This search determines the biaxial strain in the (001) plane that brings the density of PbTe (rock salt) to 8.029 g/cm³ (tolerance 0.030 g/cm³). Each run is a PBEsol calculation in Quantum ESPRESSO 7.5. Runs are available only at -2, -1, 0, +1 and +2 %.

At -2 %, the starting point, the result is 8.673 g/cm³. The current value is too high, and stretching a crystal usually lowers its density. This points to 0 % as the next setting. It gives 8.341 g/cm³. A straight line through the last two runs reaches the target at about +1.9 %. The nearest available setting, +2 %, gives 8.030 g/cm³. The result matches the target of 8.029 g/cm³ within the tolerance, so the search stops after three runs.